We have 14 crystals that contain aluminium and want the one whose elastic constant C13 is 62.99 GPa, within 2.00 GPa. Each candidate gets its own PET-OMat-S calculation in UPET 0.3.1, one after another. To start with, this is the volume per atom of each candidate from earlier calculations:

```
candidate      structure  volume per atom (Å³)
Al2Ni7Si2          P-6m2                 11.85
LaAl2Ga2           P-3m1                 23.26
MgMn6Al2GaAs3      P-6m2                 14.35
AlIn2As3            P3m1                 27.50
Al2Ga3As2P3          R3m                 21.95
Al4CuRu             R-3m                 16.62
Al5Sb4As             R3m                 28.86
Zr5Al2C3            R-3m                 16.57
NaAl2AgTe4           I-4                 33.23
Al3Ga3SbP5          P3m1                 22.23
Al2Ga2InP5           R3m                 21.92
NbAl5             P6_322                 16.31
AlIn3SbAs3           R3m                 29.70
Cr2AlN          P6_3/mmc                 11.04
```

Earlier results for crystals that contain aluminium show that a larger volume per atom mostly goes with a lower elastic constant C13, and we use that to pick the next candidate. We start with Zr5Al2C3, and its elastic constant C13 comes out as 59.33 GPa. Since that is too low, NbAl5, with a smaller volume per atom of 16.31 Å³, is next. Result: 62.98 GPa. This is the one we wanted, and the search ends after two runs.